This memo records a search for the pressure at which CrMo3CN3 (Pm) has a lattice parameter a of 5.495 Å, within 0.001 Å, using PBEsol in Quantum ESPRESSO 7.5. Calculations can be carried out for 0, 1.5, 3 and 6 GPa only, and at no other setting.

Starting at 0 GPa, the calculation gives 5.507 Å. Value so far: too high. Known behaviour: pressure usually shortens the lattice parameters. Next setting: 3 GPa, result 5.495 Å. The result meets the target of 5.495 Å within tolerance. The search ends after two runs.